# Finding a crystal with a chosen minimum direct gap among crystals that contain tin

This section searches 11 crystals that contain tin for a minimum direct gap of 3.0 eV, with a tolerance of 0.1 eV. The minimum direct gap is calculated for each candidate in turn, with PBEsol in VASP. The table below lists the formation energy of every candidate, taken from earlier calculations.

```
candidate	formation energy (eV/atom)
Cs2BaSnI6 (P4/m)	-1.4654
Si3SnO8 (P2/m)	-2.4487
ZrSnPb2O6 (R3m)	-2.0873
Sr2ZrSnO6 (P4/m)	-2.8792
Si2GeSnO8 (Immm)	-2.2039
CsLaSn2O6 (P4/mmm)	-2.1798
BaSnB2O6 (R-3)	-2.4744
NiSnO3 (R3c)	-1.3189
SnPbO3 (R3c)	-1.4999
ZnSnBr6 (R-3)	-0.7826
CaLiNbSnO6 (F-43m)	-2.3695
```

For crystals that contain tin, earlier results suggest that the minimum direct gap is mostly smaller where the formation energy is higher. The choice of candidates follows this trend.

First, SnPbO3 is calculated. Its minimum direct gap is 2.2 eV. Since the value is too low, the search turns to a lower formation energy, choosing ZrSnPb2O6 (−2.0873 eV/atom). It gives 3.0 eV. That matches the target of 3.0 eV, and the search stops with this crystal.